### Finding the share of Sn replaced by Pb that gives CdSn3S4 (Pm-3m) the wanted lattice parameter a

I want to know at what share of Sn replaced by Pb the lattice parameter a of CdSn3S4 (Pm-3m) comes to 5.792 Å, within 0.009 Å, and I determine this from r2SCAN calculations run in VASP 6.6.1. The settings open to me are 0, 33.3, 66.7 and 100 %. Nothing in between can be run.

A first calculation at 66.7 % yields 5.817 Å. The result lies above the target. To see which way the value moves, I made a second run at 100 %. It comes out at 5.861 Å. A straight line through the last two runs reaches the target at about 48 %. The nearest available setting is 33.3 %, which gives 5.771 Å. Conclusion: no available setting gives 5.792 Å within tolerance. The results for 33.3 % and 66.7 %, which sit next to each other, fall on either side of it. 33.3 % comes closest with 5.771 Å. Interpolating linearly between the two, I expect the target at about 49 %.